**Which of the crystals of space group P3m1 has the Young's modulus we are after**

The question was which of 10 crystals of space group P3m1 has a Young's modulus of 117.27 GPa, within 7.00 GPa. I calculated the Young's modulus one candidate at a time with PET-OMAD-S in UPET.

For each candidate, the volume per atom is known from previous calculations:

```
candidate,volume per atom (Å³)
Ga6PN5,12.57
TaVWC3,10.01
Be3Cd3Se2S4,20.13
GaInAs2N4,13.66
InAg2Au,18.15
Zn2Cd4TeS5,24.29
Mg3ZnSe4,25.18
GaInBi2,34.78
CaCd2BiAs,26.54
Ga2InBiP2,25.36
```

Earlier results for crystals of space group P3m1 show that those with a larger volume per atom mostly have a lower Young's modulus, so I used that to guide the choice.

I started with GaInAs2N4, which gave 43.78 GPa. Since the result was too low, I moved to a crystal with a smaller volume per atom, TaVWC3 (10.01 Å³), and got 397.38 GPa. A linear estimate from the last two results gives a volume per atom of about 12.90 Å³. The nearest candidate still left was Ga6PN5 (12.57 Å³), which gave 202.62 GPa. The search has come to an end without a match. Going by the results so far and the rule that guided the search, the crystal we want should have a volume per atom between 12.57 Å³ and 13.66 Å³, but none of the untried candidates falls in that range. The closest I got was GaInAs2N4, at 43.78 GPa.